Which of 12 crystals that contain iridium reaches an elastic constant C12 of 216.4 GPa, within 3.0 GPa? We compute candidates one by one using LDA in VASP. For each candidate, the formation energy is already known from earlier calculations. The table collects these values.

| candidate | formation energy (eV/atom) |
|---|---|
| LiIr2Si (Heusler) | −0.734 |
| Al2CuIr (Heusler) | −0.598 |
| AlIr (CsCl type) | −0.967 |
| IrO2 (Pa-3) | −1.141 |
| MgZrInIr (F-43m) | −0.547 |
| LiGa2Ir (Heusler) | −0.544 |
| MgZrTlIr (F-43m) | −0.341 |
| AlCuIr2 (P4/mmm) | −0.377 |
| MgZrAlIr (F-43m) | −0.683 |
| TaMnAlIr (F-43m) | −0.604 |
| Al2CoIr (P4/mmm) | −0.827 |
| IrRu (P4/mmm) | −0.028 |

Earlier results for crystals that contain iridium show that those with a higher formation energy mostly have a lower elastic constant C12. This guides the choice of candidates. Starting candidate Al2CuIr. Result: 185.7 GPa. Since the value is too low, we try Al2CoIr, which has a lower formation energy (−0.827 eV/atom). Result: 160.5 GPa. The value for Al2CoIr drifts away from the target. The formation energy guides the search only in part, and we proceed. We need a higher value and turn to IrO2, with a lower formation energy of −1.141 eV/atom. It returns 264.7 GPa. A straight line through the last two results puts the target at a formation energy of about −0.995 eV/atom. Of the candidates left, AlIr comes nearest (−0.967 eV/atom) and gives 217.2 GPa. This crystal fits 216.4 GPa, so the search closes after four runs.